The question is at which biaxial strain in the (001) plane the volume per atom of NiCu4PdSn2 (Pmm2) reaches 13.85 Å³, within 0.02 Å³. Calculations with r2SCAN in VASP answer it. Only the settings -3, -2, -1 and 0 % are available for runs.

The search starts at 0 %. The result is 14.10 Å³. The current value is too high. It is known that stretching a crystal usually gives it more volume. The next setting is chosen on that basis. The run uses −1 %. It gives 13.99 Å³. A straight line through the last two runs reaches the target at about −2.3 %. The nearest available setting is −2 %. It gives 13.88 Å³. The target is still ahead in the same direction. The run at −3 % gives 13.80 Å³. The search ends without a match. The target, 13.85 Å³, falls between the results for −3 % and −2 %. These two settings are adjacent. Neither lies within the tolerance. The best result is 13.88 Å³, obtained with −2 %. Interpolating linearly gives about −2.4 %.

The following table gives every run described so far. The rows follow the order in which the runs were made.

| strain (%) | volume per atom (Å³) |
|---|---|
| 0 | 14.10 |
| −1 | 13.99 |
| −2 | 13.88 |
| −3 | 13.80 |